**Picking one of the crystals of space group P6_3mc by its minimum direct gap**

The task was to find a crystal with a minimum direct gap of 2.627 eV, within 0.100 eV, among 10 crystals of space group P6_3mc. Calculations used r2SCAN in GPAW 26.7.0, one crystal after another. The crystal structures had been relaxed with PBE before these calculations.

The mean atomic mass did not need calculating. It was known for all candidates, as follows.

| candidate | mean atomic mass (u) |
|---|---|
| Zn2SeS | 60.4 |
| MgS | 28.2 |
| ZnS | 48.7 |
| ZnPbTe2 | 131.9 |
| SiC | 20.0 |
| ZnCdTe2 | 108.2 |
| SnC | 65.4 |
| SiGe3 | 61.5 |
| NaFeN | 30.9 |
| ZrSiO4 | 30.6 |

Earlier results for crystals of space group P6_3mc showed a pattern. Those with a higher mean atomic mass mostly had a smaller minimum direct gap. This guided the choice.

SnC was calculated first. The minimum direct gap was 0.959 eV. This was too low. We picked ZrSiO4, with a lower mean atomic mass of 30.6 u. The result was 5.455 eV. A straight line through the last two results put the target at a mean atomic mass of about 52.5 u. Of the crystals left, ZnS came nearest, with 48.7 u. It gave 2.586 eV. This crystal met the target of 2.627 eV. The search ended.